# The Fermi velocity of Tl (hcp) as a function of pressure

We look for the pressure that brings the Fermi velocity of Tl (hcp) to 11.035 ×10⁵ m/s, to within 0.060 ×10⁵ m/s, calculating with PBEsol in FLEUR MaX-R8.1. The geometries were not relaxed in this step, but earlier with PBE. Calculations were possible only at 0, 1.5, 3 and 4.5 GPa.

The search begins at 0 GPa, with a result of 10.534 ×10⁵ m/s.

With the first run at an extreme setting and its value too low, every remaining setting lies on one side of it. Of these, we take 1.5 GPa next, and it gives 11.013 ×10⁵ m/s. That meets the target: at 1.5 GPa the value is 11.013 ×10⁵ m/s, after two runs in total.